The aim was to identify, among 12 films that contain iron, a crystal whose net spin moment per atom equals 1.994 μB to within 0.050 μB. Calculations at the PBEsol level were run with the unnamed plane-wave code for one candidate at a time.

The mean nearest-neighbour distance of each candidate is known from earlier calculations and is listed below.

```
candidate        crystal structure                    film  mean nearest-neighbour distance (Å)
AlGaFe3(10-11)                R-3m                   4.2 Å                               2.3829
Fe2Si(11-20)                 P-3m1                   7.8 Å                               2.3457
MnFeSeS(11-20)                 R3m                   3.5 Å                               2.2515
MnFe2Co2(010)                 Imm2                   3.5 Å                               2.4131
Fe6PdPt(111)                     –  8 Å, Pd at the surface                               2.5457
FeCo5(11-20)                 P-6m2                   3.7 Å                               2.3354
MnFeNiPt(110)                 P4mm                   5.7 Å                               2.4717
ThFe2SiC(100)                 Cmcm                   5.8 Å                               2.0467
MnFeB2(100)                      –  7 Å, Fe at the surface                               1.9235
Fe2B(101)                   I4/mcm                   6.4 Å                               2.0485
FeCo2Ni4(11-20)               R-3m                   3.7 Å                               2.3186
Fe3NiSi2(010)                 Amm2                   7.8 Å                               2.3311
```

For films that contain iron, it was found earlier that the net spin moment per atom is mostly larger where the mean nearest-neighbour distance is larger. This trend is used in selecting candidates.

The search was started with Fe3NiSi2(010). Its net spin moment per atom was found to be 0.969 μB. The value falls short of the target. Accordingly, Fe6PdPt(111), whose mean nearest-neighbour distance is larger at 2.5457 Å, was calculated next and yielded 2.134 μB. A linear estimate from the last two results indicated a mean nearest-neighbour distance of about 2.5199 Å. The nearest remaining candidate, MnFeNiPt(110) (2.4717 Å), yielded 1.969 μB. This crystal is therefore the one that was sought, and the search is ended.